In this exercise, the biaxial strain in the (0001) plane is varied until the band gap of ScAlN2 (P3m1) equals 3.19 eV within 0.01 eV. The values are calculated with PBEsol using VASP. The admissible settings for a run are 0, +0.8, +1.6 and +2.4 %. No other values can be treated.

We begin at +2.4 %, which yields 2.80 eV. The first run was placed at one end of the range of settings, and its result came out too low. Only settings on one side are left to try, so the search moves to +1.6 %, which gives 3.04 eV. A linear estimate from the last two results places the target near +1.10 %. We therefore run at +0.8 %, the nearest setting available, and obtain 3.19 eV. The result therefore meets the target within the tolerance. In total, three runs were needed.